## Finding the strain along [100] under uniaxial stress at which GeSnSb4Se8 (Cm) reaches the wanted volume per atom

For GeSnSb4Se8 (Cm), the aim is to find the strain along [100] under uniaxial stress at which the volume per atom becomes 29.737 Å³, within 0.007 Å³. This was done with PBE, using CP2K. Keep in mind that we can run it at 0, +0.5, +1 and +1.5 %, and at no other setting.

The first run, at 0 %, gave 29.682 Å³.

The value so far is too low. Since stretching a crystal usually gives it more volume, the next setting belongs on the side that corrects this, so I tried +0.5 %, which gives 29.733 Å³.

That meets the target within the tolerance, so there was no need to go further. In all, the search used two runs.